# Reaching a target lattice parameter b for GaAlAs2 (Cm) by adjusting the share of As replaced by P

We want the lattice parameter b of GaAlAs2 (Cm) to equal 4.021 Å, within 0.003 Å. The setting we vary is the share of As replaced by P. Each run is a GFN1-xTB calculation in tblite 0.8.0. Only the following settings can be chosen for a run: 0, 16.7, 66.7 and 83.3 %.

The first run is at 16.7 %. It gives 4.007 Å. This value is too low. One run does not tell us which way to go. So we make a second run at 0 %, which gives 4.023 Å. That is what we wanted. The target of 4.021 Å is reached within the tolerance, and the search ends after two runs.